**Identifying a crystal with a given band gap among crystals of space group P2_1/c**

We search 10 crystals of space group P2_1/c for one with a band gap of 2.093 eV to within 0.100 eV. Candidates are calculated one after another using PBEsol in VASP.

For all candidates, the mean atomic mass is known in advance, as given in the following table.

| candidate | mean atomic mass (u) |
|---|---|
| RbInBr4 | 87 |
| TaMoO4 | 57 |
| TaFeO4 | 50 |
| BaPSe3 | 81 |
| NaBS2 | 24 |
| GeO2 | 35 |
| TiSiGe | 50 |
| ZrSiO4 | 31 |
| YScAl2O6 | 28 |
| SrSc2ZrO6 | 36 |

Among crystals of space group P2_1/c, a higher mean atomic mass has mostly gone together with a smaller band gap in earlier results, and the choice of candidates is guided by this.

The first candidate is TaFeO4, with a band gap of 0.000 eV.

The value falls short of the target, so we turn to a lower mean atomic mass and calculate NaBS2 (24 u), which yields 2.022 eV.

With this result, the crystal sought has been found, after two runs in total.